Target: a uniaxial stress of -4.875 GPa for WMo (Imma), within 0.900 GPa, set by strain along [010] under uniaxial stress. Runs use PBEsol in VASP 6.6.1. Settings other than -2.4, -1.2, +1.2 and +2.4 % are not available.

The search begins at -2.4 %, giving -8.963 GPa.

With the value too low and given that more stretching needs more tensile stress, the next run uses +1.2 %. It gives 4.348 GPa.

A linear estimate from the last two runs puts the target near -1.3 %. The closest setting available is -1.2 %, which gives -4.447 GPa.

This meets the target within the tolerance, and no further runs are needed.